The target was a density of 7.372 g/cm³ for Ga2Tl2Te3Se (Fmm2), within 0.005 g/cm³, reached by varying the strain along [100] under uniaxial stress. The calculations used PBEsol in VASP. Runs were possible only at -1.5, -0.75, 0, +0.75 and +1.5 %.

Run 1 was made at 0 % and gave 7.344 g/cm³. The value so far was too low. Since stretching a crystal usually lowers its density, the next run used -0.75 %, which gave 7.369 g/cm³. That met the target of 7.372 g/cm³ within the tolerance, which closed the search.